Task: find the strain along [100] under uniaxial stress at which the mean nearest-neighbour distance of Al2Ga2AsP3 (Pm) reaches 2.3783 Å within 0.0004 Å, using PBEsol calculations in VASP. The available settings are 0, +1.2, +2.4 and +3.6 %, and no others.

The first run, at 0 %, gives 2.3718 Å.
The current value is too low. As stretching a crystal usually moves its atoms apart, +1.2 % is the setting to try next. It gives 2.3756 Å.
A straight line through the last two runs reaches the target near +2.1 %. The nearest available setting, +2.4 %, gives 2.3783 Å.
This lies within the tolerance. Done after three runs.

The runs are listed below in the order in which they were made.

```
strain (%)  mean nearest-neighbour distance (Å)
0                                        2.3718
1.2                                      2.3756
2.4                                      2.3783
```